Determination of the biaxial strain in the (001) plane at which Ga2Au (antifluorite) attains a specified mean nearest-neighbour distance

The biaxial strain in the (001) plane at which the mean nearest-neighbour distance of Ga2Au (antifluorite) reaches 2.663 Å, within 0.001 Å, is sought. It is determined by calculations with vdW-DF-C09 in SIESTA 5.4.2. Runs are limited to the following settings: -1.5, 0, +1.5 and +3 %.

Starting at +1.5 %, the calculation yields 2.674 Å.

The current value being too high, the next setting is taken on the side indicated by the fact that stretching a crystal usually moves its atoms apart. At −1.5 %, 2.663 Å is found.

The target of 2.663 Å is thus reached within the tolerance, and the search ends here.